**Tuning the density of Ti2TaWSi4 (Pmm2) by biaxial strain in the (100) plane**

The task is to find the biaxial strain in the (100) plane that brings the density of Ti2TaWSi4 (Pmm2) to 7.814 g/cm³ within 0.006 g/cm³. To this end, calculations were performed with PET-OMat-S in UPET. The available settings are limited to -2, -1, 0, +1 and +2 %, and calculations at intermediate values are not possible.

The initial run was made at 0 % and produced 7.790 g/cm³.

It is established that stretching a crystal usually lowers its density. Given that the value so far is too low, the next setting to examine is -2 %, and its result is 7.832 g/cm³.

A straight line through the last two runs reaches the target at about -1.1 %. The nearest available setting is -1 %, which gave 7.814 g/cm³.

The result is within the tolerance, so no further runs are required.